Among 12 crystals that contain aluminium, we seek one whose mean nearest-neighbour distance equals 1.867 Å within 0.030 Å, evaluating the candidates one after another with r2SCAN in VASP 6.6.1.

The candidates and their known mean atomic mass are listed below.

| candidate | structure | mean atomic mass (u) |
|---|---|---|
| AlBSbN | Cm | 43.4 |
| AlCo2SiGe | P3m1 | 49.1 |
| CaZrAl8 | C2/m | 34.7 |
| AlGaInSb2P | C222_1 | 81.0 |
| Al2GaInAs2P2 | Cm | 56.3 |
| Al3Ga4InSb8 | R3m | 90.5 |
| Zr10AlCd6Sn | P-31m | 96.2 |
| Al8Co2NiPt | P422 | 49.0 |
| AlGaIn2As4 | P-42m | 78.3 |
| Al6MoO12 | R-3 | 23.7 |
| AlCuSeS | R3m | 50.4 |
| Al2CoCu | P4/mmm | 44.1 |

Previous results for crystals that contain aluminium suggest that their mean nearest-neighbour distance mostly rises with the mean atomic mass, being larger where the mean atomic mass is higher. This relation guided which candidates were tried.

The first candidate is Al2CoCu, whose mean nearest-neighbour distance comes out as 2.477 Å. With the result too high, the search moves to Al6MoO12, whose mean atomic mass of 23.7 u is lower, and obtains 1.863 Å. After two runs, Al6MoO12 gives 1.863 Å, which meets the target of 1.867 Å.